The question addressed was at which share of N replaced by O the lattice parameter c of TaNb2N3 (P-6m2) attains 8.7343 Å, within 0.0050 Å. It was answered by r2SCAN calculations performed with the unnamed code. Calculations can be performed only at the following settings: 0, 3.7, 8.33 and 16.67 %.

The search was started at 3.7 %. The result was 8.6489 Å.
With the value below the target and only one run available, a second point was required. At 16.67 %, 8.7332 Å was obtained.
This lies within the tolerance, and the search is ended.